For TiMnO3 (R3c), the question is which biaxial strain in the (0001) plane gives a density of 4.760 g/cm³, within 0.020 g/cm³. Calculations with PBE, run in VASP 6.6.1, are used to answer it. Calculations are available only at the following settings: -3, -1.5, 0, +1.5 and +3 %.

At 0 %, the starting point, the result is 4.612 g/cm³.

The value so far is too low. Since stretching a crystal usually lowers its density, the next setting to try is -3 %, which gives 4.770 g/cm³. This is within the tolerance, so the search ends here.